The question: at which biaxial strain in its plane does the minimum direct gap of In3Se2S (single layer) reach 1.610 eV, within 0.010 eV? We answer it with PBEsol calculations in Quantum ESPRESSO. The setting is limited to a fixed set. It can take 0, +0.5, +1 and +1.5 %, and nothing in between.

The first run is at 0 %. It gives 1.790 eV.

The first run used the setting at one end of the range, and its value came out too high. Only settings on one side remain, so +1 % is next. It gives 1.615 eV.

The result lies within the tolerance, so the search is over.